At which biaxial strain in the (0001) plane does the effective electron mass of SnSiO4 (P312) reach 0.522 mₑ, within 0.004 mₑ? Calculations with PBEsol in VASP answer this question. For this search, the permitted settings are -3, -1.5, 0, +1.5 and +3 % and no others.

Starting at 0 %, the calculation yields 0.567 mₑ. Since the value is too high and the direction is not yet known, a second run follows at +3 %, giving 0.609 mₑ. From a linear estimate through the last two runs, the target lies at about -3.2 %. The closest setting, -3 %, gives 0.521 mₑ. With this, the search is complete after three runs.